This search looks for the biaxial strain in the (0001) plane that gives Ti (hcp) a density of 4.494 g/cm³, within 0.004 g/cm³. All runs use PBE in SIESTA. The choice is limited to 0, +0.5, +1 and +1.5 %. Runs at other settings are not possible.

Starting point: +0.5 %. Result: 4.524 g/cm³.

Current value: too high. Since stretching a crystal usually lowers its density, the search moves toward +1 %. The run at +1 % gives 4.496 g/cm³.

The target was 4.494 g/cm³. This result is within the tolerance. No further runs are needed.